## Tuning the volume per atom of TiAg (P4/nmm) through the strain along [001] under uniaxial stress

At which strain along [001] under uniaxial stress does the volume per atom of TiAg (P4/nmm) reach 15.999 Å³, to within 0.005 Å³? Calculations with LDA in VASP answer the question. The available runs cover -1.5, -0.75, 0, +0.75 and +1.5 % and nothing in between.

The first run, at 0 %, gives 16.025 Å³.

So far the result is too high, and stretching a crystal usually gives it more volume. That points the search toward −0.75 %, where the value becomes 16.000 Å³. With the target reached within the tolerance, no further runs are needed. In total the search took two runs.